Suppose we want the volume per atom of CaTiO3 (I4/mcm) to be 11.59 Å³, within 0.01 Å³. At which strain along [100] under uniaxial stress does this happen? We find out through calculations with PBE, run in Quantum ESPRESSO. Only 0, +0.75, +1.5 and +2.25 % are available as settings for the runs, and any answer must be chosen from among them.

The first run is made at 0 % and gives a value of 11.45 Å³. Since the result so far is too low and since stretching a crystal usually gives it more volume, the sensible next step is +1.5 %. Running it gives 11.54 Å³. Using a straight line through the last two points, we estimate that the target lies at about +2.33 %. The run at +2.25 %, the nearest available setting, yields 11.59 Å³. That result is close enough to the target, 11.59 Å³, and the search ends after three runs.